Calculations with MACE-MPA-0 in MACE 0.3.16 are used, one candidate at a time, to find which of 13 lead-doped crystals that contain phosphorus has a substitution energy of 1.05 eV to within 0.10 eV.

Listed in the following table is the distance to the site's neighbours of each candidate, as obtained in earlier calculations.

```json
[
  {"candidate": "GaP", "crystal structure": "zinc blende", "defect": "Pb-doped, cell of 32 atoms", "mean distance to neighbours (Å)": 2.6618},
  {"candidate": "Al4GaSb4P", "crystal structure": "R3m", "defect": "Pb-doped, cell of 40 atoms", "mean distance to neighbours (Å)": 2.8763},
  {"candidate": "In2SbP", "crystal structure": "R3m", "defect": "Pb-doped, cell of 28 atoms", "mean distance to neighbours (Å)": 2.9305},
  {"candidate": "GaAlP2", "crystal structure": "P3m1", "defect": "Pb-doped, cell of 36 atoms", "mean distance to neighbours (Å)": 2.6860},
  {"candidate": "Al3GaAs2P2", "crystal structure": "Pm", "defect": "Pb-doped, cell of 32 atoms", "mean distance to neighbours (Å)": 2.6932},
  {"candidate": "MoP", "crystal structure": "WC type", "defect": "Pb-doped, cell of 36 atoms", "mean distance to neighbours (Å)": 2.6361},
  {"candidate": "GaIn2P3", "crystal structure": "P3m1", "defect": "Pb-doped, cell of 24 atoms", "mean distance to neighbours (Å)": 2.6743},
  {"candidate": "Cu6As2P3Br3", "crystal structure": "R3", "defect": "Pb-doped, cell of 28 atoms", "mean distance to neighbours (Å)": 3.1151},
  {"candidate": "Al2Ga3InP6", "crystal structure": "Pmm2", "defect": "Pb-doped, cell of 24 atoms", "mean distance to neighbours (Å)": 2.6687},
  {"candidate": "AlGa2In3As3P3", "crystal structure": "Cm", "defect": "Pb-doped, cell of 48 atoms", "mean distance to neighbours (Å)": 2.8027},
  {"candidate": "GaB5As3P3", "crystal structure": "P3m1", "defect": "Pb-doped, cell of 36 atoms", "mean distance to neighbours (Å)": 2.5157},
  {"candidate": "TaNb3P4", "crystal structure": "C2", "defect": "Pb-doped, cell of 32 atoms", "mean distance to neighbours (Å)": 2.7037},
  {"candidate": "AlIn3P4", "crystal structure": "P-42m", "defect": "Pb-doped, −2.4% biaxial strain in the (001) plane, cell of 32 atoms", "mean distance to neighbours (Å)": 2.6599}
]
```

For lead-doped crystals that contain phosphorus, earlier results indicate that a larger distance to the site's neighbours usually comes with a lower substitution energy. The search uses this as a guide. Starting with Pb-doped TaNb3P4, the calculation gives 4.19 eV. The result is too high, so the next candidate should have a larger distance to the site's neighbours: Pb-doped Cu6As2P3Br3, at 3.1151 Å, which gives -0.40 eV. A straight line through the last two results puts the target at a distance to the site's neighbours of about 2.9851 Å. Of the candidates left, Pb-doped In2SbP comes nearest at 2.9305 Å, and it gives 0.62 eV. According to a linear estimate from the last two results, the target lies at a distance to the site's neighbours of about 2.8527 Å. Among those left, Pb-doped Al4GaSb4P is nearest (2.8763 Å) and gives 0.71 eV. With the value too low, Pb-doped AlGa2In3As3P3 follows, having a smaller distance to the site's neighbours of 2.8027 Å. It gives 1.05 eV. The tolerance is satisfied, which identifies this crystal as the one the search was looking for.